Question: which of 16 crystals of space group P6/mmm reaches a Debye temperature of 534 K, within 10 K? Candidates are taken one by one and calculated with PET-OMat-S in UPET 0.3.1. Each candidate's mean atomic mass is known beforehand:

```
candidate,mean atomic mass (u)
CaMnCo10,57.03
Li2Ag,40.58
WMoO6,46.97
In2Ni3Au,100.45
LaFe3Sn2,90.64
LaCu3Pt2,119.95
LaCu2,88.67
CaTiGa4,61.14
SrTiGa4,69.06
Hf,178.49
ZnCo,62.16
LaYRh6Sn4,110.01
BaTiGa4,77.35
YRu3Sn2,104.92
ScCo3P2,47.28
ScNi3B2,40.44
```

The choice is guided by a trend seen earlier for crystals of space group P6/mmm. Those with a higher mean atomic mass mostly show a lower Debye temperature. First calculated: SrTiGa4, giving 290 K. Below the target. Next is ScNi3B2, with a mean atomic mass of 40.44 u, which is lower. The calculation gives 623 K. Through the last two results a straight line suggests a mean atomic mass near 48.09 u. ScCo3P2, at 47.28 u, is the nearest of the remaining candidates and gives 534 K. The result is within the tolerance. This is the crystal we were searching for.